The task was to set the share of B replaced by Al so that BN (P-6m2) had a mean nearest-neighbour distance of 1.519 Å, within 0.010 Å. Calculations with rev-vdW-DF2 in CP2K 2026.2 answered it. The available settings were 0, 33.3, 50, 83.3 and 100 %. No others could be used.

The first run was at 50 %. It gave 1.558 Å. The value lay above the target. One run could not tell us which way to move. At 83.3 %, we got 1.695 Å. From the last two runs, a straight line gave about 41 %. We took 33.3 %, the closest available. It gave 1.522 Å. The target was 1.519 Å, and this result fell within the tolerance. The search ended.